Using CP2K with PBE, runs at several settings were made to find the strain along [0001] under uniaxial stress at which the volume per atom of ScAlIn2O6 (R3) is 11.36 Å³, within 0.02 Å³. Only the settings -4.5, -3, -1.5 and 0 % were available for the runs.

I started with a run at -1.5 %, which gives 11.55 Å³.
It is known that stretching a crystal usually gives it more volume. As the current value was too high, this pointed towards -4.5 %, and that run returned 11.35 Å³.
That is within the tolerance, so this run concluded the search.
By interpolating between the runs, exactly 11.36 Å³ would correspond to a setting of about -4.35 %.